Goal: a volume per atom of 10.39 Å³ (within 0.01 Å³) for WC (WC type), reached by changing the strain along [0001] under uniaxial stress. Calculations were done with PBE in VASP 6.6.1. The possible settings were -2.4, -1.2, 0, +1.2 and +2.4 %, and runs were restricted to these.

A first run was made at 0 % and gave 10.49 Å³. Because stretching a crystal usually gives it more volume and the last result was too high, the next setting followed directly: -2.4 %. Its run gave 10.35 Å³. The last two runs, joined by a straight line, pointed to about -1.7 %. The next run was at -1.2 %, the nearest available setting, and gave 10.42 Å³. We found no setting that hit 10.39 Å³ within the tolerance. The neighbouring settings -2.4 % and -1.2 % fell on either side of it, and the closer result came from -1.2 %, at 10.42 Å³. A straight line through both results crossed the target near -1.7 %.

The following table lists the runs in the order in which they were done.

\begin{tabular}{lr}
\hline
strain (\%) & volume per atom (Å³) \\
\hline
0 & 10.49 \\
-2.4 & 10.35 \\
-1.2 & 10.42 \\
\hline
\end{tabular}